Effect of pressure on the band gap of Al2AsP (R3m)

At which pressure does the band gap of Al2AsP (R3m) reach 2.657 eV, within 0.007 eV? Calculations with PBE0@PBE in GPAW answer this question. All calculations use structures relaxed beforehand with PBEsol. Only the following settings are available for the runs: 0, 1.5, 3 and 6 GPa.

The first run, at 3 GPa, gives 2.622 eV. One run leaves the direction open, and the value is too low. The second run, at 1.5 GPa, gives 2.657 eV. This lies within the tolerance, and the search ends here.